**Target volume per atom for Bi2Sb4Te9 (P-3m1): search over biaxial strain in the (0001) plane**

At which biaxial strain in the (0001) plane does the volume per atom of Bi2Sb4Te9 (P-3m1) come to 33.012 Å³, within 0.070 Å³? Calculations with r2SCAN+D3(BJ) in VASP 6.6.1 are used to answer this. Runs can be performed at -4.5, -3, -1.5 and 0 %, and at no other setting.

The first run, at 0 %, gives 33.445 Å³. It is known that stretching a crystal usually gives it more volume. As the value was too high, the search moved to -1.5 %, and the result was 33.001 Å³. The run at -1.5 % gives 33.001 Å³, which meets the target of 33.012 Å³. The search took two runs.